### Determination of the shear strain between [1-100] and [0001] that yields a target minimum direct gap in HfSeS (P3m1)

The aim is to identify the shear strain between [1-100] and [0001] for which HfSeS (P3m1) exhibits a minimum direct gap of 2.230 eV within 0.008 eV. The calculations employ G0W0@PBE as implemented in VASP 6.6.1. The crystal structures were relaxed beforehand with PBE+D3(BJ). The set of settings at which runs were possible comprises 0, +2.25, +4.5 and +6.75 % and no others.

A first calculation is made at 0 %, giving 2.381 eV. A result that is too high at the outermost setting leaves only one direction open. The subsequent run therefore used +2.25 %, for which the value was 2.348 eV. The result approached the target without attaining it, and the next setting, +4.5 %, lies further on. It returns 2.291 eV. The straight line through the preceding two runs meets the target at roughly +6.9 %. At the nearest available setting, +6.75 %, the result is 2.230 eV. With this result inside the tolerance, the search is complete after four runs in total.

The runs described above are listed below in the order in which they were carried out.

```
strain (%)  minimum direct gap (eV)
0                             2.381
2.25                          2.348
4.5                           2.291
6.75                          2.230
```